We are looking for a crystal among 9 films with (110) faces whose ionisation energy is 6.17 eV to within 0.10 eV. The ionisation energy is calculated for one candidate after another, using PBE in VASP. Earlier calculations already give the band gap of each candidate, as listed in the following table.

\begin{tabular}{lrrr}
\hline
candidate & crystal structure & film & band gap (eV) \\
\hline
SiS2(110) & – & 14 Å, S at the surface & 2.48 \\
In5Sb3P2(110) & – & 12 Å, P at the surface & 0.27 \\
GaCuSe2(110) & I-42d & 10.0 Å & 0.90 \\
KBH4(110) & F-43m & 4.7 Å & 5.44 \\
ZnSiP2(110) & I-42d & 5.7 Å & 0.35 \\
AlAs(110) & zinc blende & 6.0 Å & 0.34 \\
MgHfN2(110) & I-42d & 5.1 Å & 1.16 \\
SrCa2BiP(110) & P4/mmm & 12.3 Å & 0.19 \\
InAgSe2(110) & I-42d & 4.4 Å & 1.78 \\
\hline
\end{tabular}

Earlier results for films with (110) faces show that those with a larger band gap mostly have a higher ionisation energy. We used this to guide our choice of candidates.

The calculation for GaCuSe2(110), the first candidate, gives 5.16 eV. We need to bring the value up, so the next crystal should have a larger band gap. We pick SiS2(110) (2.48 eV) and get 6.77 eV. A linear estimate from the last two results points to a band gap of roughly 1.89 eV. Among the crystals not yet calculated, InAgSe2(110) is nearest at 1.78 eV, and we obtain 5.85 eV. After three runs, the search ends without a match. The results so far and the rule that guided the search indicate that the crystal we want should have a band gap between 1.78 eV and 2.48 eV. None of the candidates left untried falls in that range, however. The closest result came from InAgSe2(110), at 5.85 eV.